# Si3N4 (P6_3/m): finding the pressure that gives a chosen volume per atom

At what pressure does the volume per atom of Si3N4 (P6_3/m) reach 9.78 Å³, within 0.03 Å³? Calculations with PET-MAD-S 1.6 in UPET answer this question. Runs are possible at 0, 4, 8 and 16 GPa and at no other setting.

A first calculation at 4 GPa gives 10.22 Å³.

At this stage the value is too high. Because pressure lowers the volume per atom, the search moves to 8 GPa. The result is 10.07 Å³.

By a linear estimate, the target lies at about 15.7 GPa. The closest setting we can use is 16 GPa, which gives 9.79 Å³.

This meets the target of 9.78 Å³ within the tolerance. The search stops after three runs.